**TaAgW3 (Cm): volume per atom controlled by pressure**

At what pressure does TaAgW3 (Cm) have a volume per atom of 16.865 Å³, within 0.040 Å³? Calculations with EAM in LAMMPS answer this. Runs exist for 0, 2.5, 5 and 7.5 GPa only.

The first run, at 2.5 GPa, gives 16.765 Å³. It is known that pressure lowers the volume per atom. With the current value too low, the next run uses 0 GPa and yields 16.950 Å³. No setting meets the target. Neighbouring settings 0 GPa and 2.5 GPa give results on either side of 16.865 Å³, both outside the tolerance. Of the two, 0 GPa comes closest with 16.950 Å³, and a linear interpolation places the target at about 1.1 GPa.